We now ask at which strain along [001] under uniaxial stress the transverse strain of MnNi (CsCl type) reaches -0.9 %, to within 0.1 %, and we answer this with calculations using PBEsol in the unnamed plane-wave code. Here the choice is limited: a run can be performed at -2, -1, +1 and +2 %, and at no other setting.

The first run, at +1 %, gives -0.5 %.

We know that a crystal that is stretched in one direction usually shrinks across it. With the current value too high, this points us toward +2 %, and the run there gives -0.9 %.

The target is met at +2 % with -0.9 %, and the search has taken two runs.